Using PBEsol in Quantum ESPRESSO, we calculate the c-axis thermal expansion coefficient at 300 K of 14 crystals of three elements, one at a time, until we find one at 3.68 ×10⁻⁶/K within 0.70 ×10⁻⁶/K.

For each candidate, the bulk modulus is already known from earlier calculations. The values are collected in the following table.

| candidate | bulk modulus (GPa) |
|---|---|
| BaICl (P4/nmm) | 29 |
| NaNbO2 (P6_3/mmc) | 154 |
| NaInS2 (R-3m) | 51 |
| Ba2NCl (R-3m) | 46 |
| Al2NiRu (P4/mmm) | 194 |
| Al2GaN3 (P3m1) | 200 |
| Ca2NCl (R-3m) | 64 |
| NaLiS (P4/nmm) | 37 |
| BaZrO3 (I4/mcm) | 158 |
| RbScSe2 (R-3m) | 43 |
| KNbS2 (P6_3/mmc) | 79 |
| TiSiSe (P4/nmm) | 126 |
| InAlN2 (R3m) | 162 |
| AlBAs2 (R3m) | 91 |

We can use what earlier results tell us about crystals of three elements. In these, the ones with a higher bulk modulus mostly have a smaller c-axis thermal expansion coefficient at 300 K, and this steers the search. Starting with NaLiS, we find a c-axis thermal expansion coefficient at 300 K of 17.67 ×10⁻⁶/K. We are too high, which points to a crystal with a higher bulk modulus. With 154 GPa, NaNbO2 fits, and it gives 14.02 ×10⁻⁶/K. The result is above the target. We therefore move to a higher bulk modulus and try Al2GaN3 (200 GPa), which gives 3.32 ×10⁻⁶/K. This is the crystal that meets the target, found after three runs.